At which strain along [001] under uniaxial stress does Mg3BN3 (P4/mmm) have a minimum direct gap of 0.633 eV, to within 0.008 eV? We address this with LDA calculations in ABINIT 10.8.3. The atomic positions and cell shapes were taken from a prior HSE06 relaxation. Calculations could be carried out at 0, +0.5, +1 and +1.5 % and at no other settings.

At 0 %, the calculation yields 0.577 eV. Since the first setting lies at one end of the range, a result that is too low leaves only one side open. The search moves to +1 %. This run gives 0.658 eV. A straight line through the last two runs reaches the target at about +0.69 %. The nearest available setting is +0.5 %. It gives 0.619 eV. The search ends without a match. The target of 0.633 eV lies between the results for +0.5 % and +1 %. Neither result is within the tolerance. The best available setting is +0.5 %, which gives 0.619 eV. Linear interpolation places the target near +0.68 %.